This section searches for the strain along [010] under uniaxial stress at which MnFe2CoNi8 (Pmm2) has a uniaxial stress of 2.232 GPa, within 0.400 GPa. The runs use PET-OMat-S in UPET 0.3.1. The data set covers -2.4, -1.2, +1.2 and +2.4 % and no intermediate settings.

The first run, at −1.2 %, gives −1.798 GPa. It is known that more stretching needs more tensile stress. With the current value too low, the next setting is +1.2 %, and it gives 1.965 GPa. This is within the tolerance, so the search ends here.